## What strain along [1-100] under uniaxial stress gives NiO (R-3m) the uniaxial stress we want?

The question here is which strain along [1-100] under uniaxial stress brings the uniaxial stress of NiO (R-3m) to 5.69 GPa, within 0.60 GPa. We answer it with rigid-ion Morse calculations in LAMMPS. Only -2, -1, +1 and +2 % are available as settings for the runs.

The first run, at +1 %, gives 2.85 GPa.

The value so far is too low. Since more stretching needs more tensile stress, the next setting to try is +2 %, which gives 5.55 GPa.

With this result inside the tolerance, the search is complete after two runs.